The share of Cl replaced by H that gives NaCl (rock salt) a chosen volume per atom

For NaCl (rock salt), the volume per atom depends on share of Cl replaced by H. The aim is a value of 18.3 Å³, within 0.4 Å³. The calculations are done with PBEsol in VASP 6.6.1. The settings at which a calculation may be performed are restricted to 0, 25, 50, 75 and 100 %.

The search begins at 75 %. There the value is 17.2 Å³. The result falls short of the target. A second run is needed to find the direction. At 25 % the value is 20.8 Å³. A linear estimate puts the target near 60 %. The nearest setting available is 50 %. There the result is 19.3 Å³. Result: no setting fits. The neighbours 50 % and 75 % straddle the target of 18.3 Å³. Both miss it by more than the tolerance. The closer value is 19.3 Å³, for 50 %. A straight line between the two results reaches the target at about 62 %.